# Solution: choosing one of the crystals that contain gallium by its effective hole mass

Problem: which of 9 crystals that contain gallium has an effective hole mass of 0.260 mₑ, within 0.030 mₑ? I calculate the effective hole mass with r2SCAN in VASP 6.6.1, one candidate at a time.

The table below shows the band gap for every candidate, taken from earlier calculations.

<table>
<tr><th>candidate</th><th>band gap (eV)</th></tr>
<tr><td>GaB5Sb2As4 (Cm)</td><td>0.49</td></tr>
<tr><td>GaAl3N4 (P-43m)</td><td>4.00</td></tr>
<tr><td>ScAl2Ga3N6 (P-4m2)</td><td>2.82</td></tr>
<tr><td>Ga2BP3 (P3m1)</td><td>1.14</td></tr>
<tr><td>ScAl2Ga2InN6 (Cm)</td><td>2.45</td></tr>
<tr><td>GaIn3S6 (R3)</td><td>0.92</td></tr>
<tr><td>YGaO3 (cubic perovskite)</td><td>3.30</td></tr>
<tr><td>Ga2Se2S (Imm2)</td><td>1.80</td></tr>
<tr><td>GaAu2BiO4 (P-3m1)</td><td>0.61</td></tr>
</table>

In earlier results for crystals that contain gallium, the effective hole mass is mostly larger when the band gap is larger. This tells me which candidate to try.

1. For GaIn3S6, my first candidate, I obtain 0.688 mₑ.
2. Too high. I move to a smaller band gap and choose GaB5Sb2As4 (0.49 eV), which gives 0.239 mₑ.

The result is within the tolerance, so this is the crystal I wanted.